### Searching films with (001) faces for a wanted electron affinity

The task: among 14 films with (001) faces, find a crystal with an electron affinity of 1.59 eV, within 0.10 eV. VASP with r2SCAN calculates one candidate after another.

For each candidate, the band gap is already known from earlier calculations:

| candidate | crystal structure | film | band gap (eV) |
|---|---|---|---|
| NaMoF6(001) | Fm-3m | 8.3 Å | 0.55 |
| SrH2(001) | Pnma | 14.4 Å | 3.56 |
| GeSn(001) | Pmma | 12.3 Å, H-capped | 0.17 |
| CaCl2(001) | Pnnm | 8.2 Å | 5.89 |
| CsI3(001) | Pnma | 15.7 Å | 2.17 |
| HfO2(001) | P4_2/mnm | 8.0 Å | 3.78 |
| MgF2(001) | Pa-3 | 7.4 Å | 6.49 |
| BaGeO3(001) | P2_12_12_1 | 6.4 Å | 4.23 |
| LuVO4(001) | I4_1/a | 5.5 Å | 3.35 |
| NaBF4(001) | Cmcm | 10.4 Å | 8.89 |
| Pb3TeSe2(001) | Immm | 19.8 Å | 0.56 |
| ZrO2(001) | P2_1/c | 7.8 Å | 4.30 |
| InI(001) | Cmcm | 9.3 Å | 2.08 |
| NaH(001) | rock salt | 7.2 Å | 3.79 |

Earlier results for films with (001) faces show that those with a larger band gap mostly have a smaller electron affinity, and this guides the choice of the next candidate. For NaH(001), the first candidate, the calculated electron affinity is 0.60 eV. The value falls short, so the search moves to a smaller band gap. CsI3(001), at 2.17 eV, returns 4.04 eV. A straight line through the last two results puts the target at a band gap of about 3.32 eV. Among the crystals left, LuVO4(001) comes nearest with 3.35 eV, and it gives 4.43 eV. The value for LuVO4(001) moves the wrong way. Clearly the band gap is not all that counts. Since the value is too high, we choose HfO2(001), with a larger band gap of 3.78 eV. The calculation gives 1.66 eV. HfO2(001) meets the target with 1.66 eV, after four runs.